For NbW2Mo3 (C2/m), the biaxial strain in the (001) plane giving a density of 13.065 g/cm³ within 0.030 g/cm³ is sought through PET-MAD-S 1.6 calculations in UPET. The accessible settings are limited to -1.6, -0.8, 0, +0.8 and +1.6 %.

The first run, at -0.8 %, gives 12.943 g/cm³. Physical reasoning sets the next step: stretching a crystal usually lowers its density. As the value is too low, the search continues at -1.6 % and obtains 13.074 g/cm³. Agreement with the target of 13.065 g/cm³ is within the tolerance, which concludes the search after two runs. Between the runs, interpolation puts exactly 13.065 g/cm³ at approximately -1.545 %.